The question was at which pressure the mean nearest-neighbour distance of Si3C (P-4m2) would be 2.004 Å, with a tolerance of 0.002 Å. It was answered by runs with Tersoff in LAMMPS. Only the settings 0, 3, 6 and 9 GPa were open to calculation.

At 0 GPa, the starting point, the result was 2.029 Å. The value so far was too high. Since pressure usually brings the atoms closer together, the next run used 6 GPa, which gave 2.004 Å. This lay within the tolerance, and no further settings were tried.